At what share of In replaced by Al does InP (zinc blende) reach a density of 2.19 g/cm³, to within 0.10 g/cm³? To find out, we run GFN1-xTB calculations in tblite 0.8.0 at several settings. Calculations are possible at 0, 50, 75 and 100 %, and at no other settings.

We start at 75 % and get 2.93 g/cm³. We are above the target, but one run does not give us a slope. At 50 %, the next run gives 3.56 g/cm³. Since the value moved away from the target, we switch direction and calculate at 100 %, which gives 2.24 g/cm³. Since the value is within the tolerance, the workflow stops at this point.